# Which biaxial strain in the (10-10) plane gives GaN (wurtzite) the wanted band gap

I looked for the biaxial strain in the (10-10) plane at which the band gap of GaN (wurtzite) comes to 1.693 eV, within 0.030 eV, using PBEsol in the unnamed code. Runs are possible only at 0, +1, +2 and +3 %.

Run one, at +2 %: 1.539 eV. Too low. One point does not tell which way to move, so the next run is at +3 % and gives 1.371 eV.

A straight line through the last two runs reaches the target at about +1.1 %. The nearest available setting is +1 %, which gives 1.707 eV. That is close enough to 1.693 eV, so no further runs are needed.

Below is each run mentioned so far, in the sequence in which it was carried out.

\begin{tabular}{lr}
\hline
strain (\%) & band gap (eV) \\
\hline
2 & 1.539 \\
3 & 1.371 \\
1 & 1.707 \\
\hline
\end{tabular}